### Search over biaxial strain in its plane for the wanted maximum zone-centre phonon frequency without LO shift of NbSe2 (single layer)

This part of the work searches over biaxial strain in its plane for NbSe2 (single layer) until its maximum zone-centre phonon frequency without LO shift matches 277 cm⁻¹ to within 2 cm⁻¹, using PBEsol calculations in GPAW 26.7.0. We can carry out the calculations at -2.4, -1.2, 0, +1.2 and +2.4 %, and at no other settings.

The first run, at 0 %, gives 295 cm⁻¹. Too high so far. To see which way the value moves, we ran a second point at +2.4 % and got 278 cm⁻¹. This is close enough to the target of 277 cm⁻¹, and we stop after two runs.